### Which of the crystals that contain mercury has the wanted elastic constant C12

Problem: which of 12 crystals that contain mercury has an elastic constant C12 of 31.95 GPa, within 2.00 GPa? The elastic constant C12 is calculated with SevenNet-0 in SevenNet, one candidate at a time. Known mean nearest-neighbour distances of the candidates, from earlier calculations, are listed below.

```
candidate           mean nearest-neighbour distance (Å)
AgHg2N (P4/mmm)                                  2.2740
Ba2HgPdO4 (P4/mmm)                               2.2166
Mg5HgO6 (P-6m2)                                  2.0835
Be7HgTe2S6 (P3m1)                                2.1542
Ag2HgSiTe4 (I-42m)                               2.6666
Sr2CrHgS4 (P4/mmm)                               2.5130
Zn3HgSe2S2 (P3m1)                                2.4251
CdHgTeS (R3m)                                    2.6630
Mg2Hg3SeS4 (R3m)                                 2.5362
ZnCd2HgSe4 (P3m1)                                2.6190
Cd5HgSe2S4 (P3m1)                                2.5949
Zn3CdHgS5 (R3m)                                  2.4074
```

Guide for the choice: in earlier results for crystals that contain mercury, the elastic constant C12 is mostly lower where the mean nearest-neighbour distance is larger. The search begins with Cd5HgSe2S4, which gives 41.08 GPa. Since the value is too high, the search moves to a larger mean nearest-neighbour distance. The choice is Ag2HgSiTe4 (2.6666 Å), which gives 32.64 GPa. That matches the target of 31.95 GPa, and the search stops after two runs.